The question is which of 8 crystals that contain lead comes within 0.100 km/s of a longitudinal speed of sound of 4.308 km/s. Calculations with MACE-MPA-0 in MACE check one candidate at a time. Each candidate already has a calculated mean nearest-neighbour distance. The values are these:

| candidate | structure | mean nearest-neighbour distance (Å) |
|---|---|---|
| Sc2ZrPbO6 | Pmn2_1 | 2.1407 |
| MnCo3Ge3Pb | R3 | 2.4312 |
| SiGeSnPbO8 | Pmmm | 1.9306 |
| CdPb3Te2Se2 | Cm | 3.0504 |
| SnPb6Se7 | I4/mmm | 3.0820 |
| Pb2SO | R-3m | 2.7554 |
| GaPb2 | I4/mmm | 3.2163 |
| CdPbSe2 | R-3m | 2.9439 |

In crystals that contain lead, a larger mean nearest-neighbour distance usually comes with a lower longitudinal speed of sound, according to earlier results. The search relies on this.

The first candidate is CdPb3Te2Se2, with a longitudinal speed of sound of 2.791 km/s. The result stays under the target. The next candidate, Pb2SO, has a smaller mean nearest-neighbour distance (2.7554 Å) and gives 3.092 km/s. The result falls short of the target. We move to a smaller mean nearest-neighbour distance and pick MnCo3Ge3Pb (2.4312 Å), which gives 3.991 km/s. The value is too low. Next comes Sc2ZrPbO6, with a smaller mean nearest-neighbour distance of 2.1407 Å, and it gives 6.087 km/s. After four runs, no candidate remains in the expected range. Judging by the results and the rule behind the search, the wanted crystal should have a mean nearest-neighbour distance between 2.1407 Å and 2.4312 Å. No untried crystal lies there. The closest result comes from MnCo3Ge3Pb, with 3.991 km/s.